### Target work function of InNi3 (P6_3/mmc): scan over thickness of a film with (0001) faces

At which thickness of a film with (0001) faces does the work function of InNi3 (P6_3/mmc) come to 4.60 eV, within 0.01 eV? Runs with r2SCAN in VASP 6.6.1 were made to find out. The set of settings was fixed in advance at 4.2, 6.2, 8.3 and 10.4 Å, so runs could be made at these values only.

At 6.2 Å, the first run gave 4.66 eV. The value was too high. With only one run, the direction was unknown, so a second run followed at 8.3 Å, giving 4.70 eV.

The wrong way: a run on the other side, at 4.2 Å, gave 4.59 eV. This was within the tolerance, and the search ended after three runs.